Which biaxial strain in the (110) plane puts the mean nearest-neighbour distance of Ga2SbAs (P-4m2) at 2.5651 Å, allowing 0.0010 Å either way? Runs with MACE-MPA-0 in MACE provide the answer. The calculations could be run only at -1.6, -0.8, 0, +0.8 and +1.6 %.

The first run, at 0 %, gives 2.5592 Å.

The result is too low. Basic physics says that stretching a crystal usually moves its atoms apart. This makes +0.8 % the sensible next setting. It returns 2.5651 Å. That counts as a match for 2.5651 Å. The search stops after two runs.